# Finding a target density among crystals of space group P6_3/mcm

This entry searches 9 crystals of space group P6_3/mcm for a density of 3.7 g/cm³, within 0.2 g/cm³. Each candidate is calculated in turn with r2SCAN in VASP.

The table below gives the known mean atomic mass of every candidate.

| candidate | mean atomic mass (u) |
|---|---|
| La5Ga3 | 113 |
| Rb2CO3 | 38 |
| Y5Ga3 | 82 |
| Zr5CdPb3 | 132 |
| Sc5Ga3 | 54 |
| Na2CO3 | 18 |
| La5AgPb3 | 158 |
| Y5Ge3 | 83 |
| Zr3Ti2Si3 | 57 |

For crystals of space group P6_3/mcm, the mean atomic mass and the density mostly rise together. Earlier results show this. The choice of the next candidate follows it.

Y5Ga3 is calculated first. It gives 5.1 g/cm³. Too high. Sc5Ga3 is chosen next for its lower mean atomic mass of 54 u. The result is 4.3 g/cm³. A straight line through the last two results puts the target at a mean atomic mass of about 33 u. Of the candidates left, Rb2CO3 comes nearest, with 38 u. It gives 3.7 g/cm³. The search ends with this crystal, after three runs. Its result is within the tolerance.